I used r2SCAN in GPAW to find which of 9 films that contain oxygen reaches an ionisation energy of 5.12 eV. The tolerance was 0.10 eV, and each run covered one candidate. I looked up the band gap for each candidate in earlier calculations. The table below lists them.

```
candidate        crystal structure    film  band gap (eV)
In2O3(0001)                   R-3c   4.9 Å           1.63
Hf2N2O(001)                   C2/c   7.2 Å           3.49
CsClO4(001)                  F-43m  16.2 Å           6.31
LuPO4(110)                I4_1/amd   7.2 Å           5.18
LuYO3(11-20)                  P3m1   5.5 Å           2.57
ZnO(10-10)                wurtzite   8.5 Å           1.40
ScTaO4(010)                    P-1   5.1 Å           3.10
Na3In2CoO6(010)               C2/m  14.1 Å           1.12
Ba2YNbO6(110)                Fm-3m   6.0 Å           2.72
```

Earlier results for films that contain oxygen show that those with a larger band gap mostly have a higher ionisation energy. I used that to choose among the candidates.

I started with LuPO4(110), which gives 7.77 eV.

The result is above the target. I moved to a crystal with a smaller band gap, LuYO3(11-20) with 2.57 eV. It comes out at 3.98 eV.

A straight line through the last two points suggests a band gap of about 3.36 eV. So I took Hf2N2O(001), at 3.49 eV, the closest remaining match. That gives 7.35 eV.

The linear estimate from the last two results points to a band gap near 2.88 eV. The closest remaining candidate is Ba2YNbO6(110), with 2.72 eV. Its result is 5.18 eV.

So this is the crystal that meets 5.12 eV.